# Screening crystals of space group Cm that contain nitrogen for a given band gap

Target: a band gap of 0.531 eV, within 0.100 eV, among 15 crystals of space group Cm that contain nitrogen. Candidates are computed one by one using PBEsol in GPAW. Relaxation of the structures was done earlier with PBE. Listed below is the mean atomic mass of each candidate, already known:

```
candidate     mean atomic mass (u)
ScAlN2                       24.99
AlIn2BN4                     40.43
Y3Al3In2N8                   43.09
ScGaN2                       35.67
ScInN2                       46.95
Al2In4P3N3                   54.02
Al3GaAs3N                    48.68
Ga2In4As3N3                  72.13
AlGaIn3As3N2                 69.39
YScGa2N4                     41.17
GaIn5N6                      60.66
Al2GaN3                      27.62
InBN2                        38.41
Ga3InN4                      47.50
Sc4AlInN6                    33.81
```

Earlier results for crystals of space group Cm that contain nitrogen show that those with a higher mean atomic mass mostly have a smaller band gap, which guides the choice.

1. First up is Ga2In4As3N3: 0.000 eV.
2. Too low. Next is GaIn5N6, with the lower mean atomic mass of 60.66 u, giving 0.000 eV.
3. Below the target, hence Al2In4P3N3 next, whose mean atomic mass of 54.02 u is lower. Result: 0.000 eV.
4. Since the value is too low, we pick Ga3InN4 with its lower mean atomic mass (47.50 u) and obtain 0.860 eV.
5. A straight line through the last two results puts the target at a mean atomic mass of about 49.99 u. Closest among those left is Al3GaAs3N (48.68 u), which gives 0.503 eV.

This lies close enough to the target of 0.531 eV, which makes this crystal the answer.